The formation energy of HfO2 (P2_1/c) should come to -3.6912 eV/atom (tolerance 0.0060 eV/atom). The share of Hf replaced by Zr is varied, and each setting is calculated with PBEsol in VASP. We can set up runs at 0, 25, 50, 75 and 100 % and at no other setting.

Beginning with 75 %, the value comes out at -3.5988 eV/atom. Since the value is too high and the trend is unknown, a test run follows at 25 %: -3.6582 eV/atom. Not yet at the target, though the trend is right. At 0 % the result is -3.6886 eV/atom. Target reached, and the search ends after three runs.